Aim: find the biaxial strain in the (11-20) plane at which VGa3O7 (R3m) has a density of 4.717 g/cm³, within 0.008 g/cm³. Calculations with PBEsol in VASP. Only the following settings are open for runs: -1, 0, +1 and +2 %.

At 0 % the first run gives 4.699 g/cm³. With the value too low, −1 % is taken next, since stretching a crystal usually lowers its density. Obtained: 4.741 g/cm³. Between −1 % and 0 % there is no further setting, and the target 4.717 g/cm³ lies between their results without either being within tolerance. Nearest result: 4.699 g/cm³, from 0 %. Estimated crossing by straight line: about −0.4 %.